Runs with PET-OMat-S in UPET are used to locate the share of Sc replaced by Al at which the lattice parameter a of YSc4N5 (C2/m) equals 9.8556 Å, within 0.0500 Å. Settings that can be run are limited to 0, 25, 50, 75 and 100 %.

Starting at 50 %, the result is 10.3733 Å. Result too high, direction unknown from one point. Run at 75 % gives 10.1536 Å.

Right direction, too short a step. Run at 100 %: 9.8722 Å. That meets the target 9.8556 Å within tolerance. Search stopped after three runs.